# Worked example: choosing from crystals of space group Fm-3m by minimum direct gap

The task is to find, among 11 crystals of space group Fm-3m, a crystal whose minimum direct gap is 1.9 eV within 0.3 eV. Each candidate is calculated in turn with mBJ, using VASP 6.6.1. All geometries were taken from earlier relaxations with r2SCAN.

For every candidate the mean atomic mass is known beforehand, as listed here.

```
candidate   mean atomic mass (u)
K2NaSbCl6                  43.56
K2NaAlF6                   24.22
Rb2KInF6                   43.88
KTi2BiO6                   43.98
Cs3Sb                     130.12
Ba2VInO6                   53.64
NaLaSn2O6                  49.53
Ba2TaInO6                  66.64
Rb2InAgCl6                 60.63
Tl2SnI6                   143.21
KScTi2O6                   27.58
```

For crystals of space group Fm-3m, earlier results indicate that the minimum direct gap is mostly smaller where the mean atomic mass is higher. We let this steer the search.

For the first candidate, KTi2BiO6, we obtain a minimum direct gap of 2.7 eV. The result is above the target. The next candidate should have a higher mean atomic mass, and Ba2VInO6, at 53.64 u, gives 2.6 eV. From a linear estimate, a mean atomic mass of about 121.26 u should hit the target. Of the remaining crystals, Cs3Sb is closest at 130.12 u, and its result is 1.7 eV. So this is the crystal we were seeking, and no further candidates need be examined.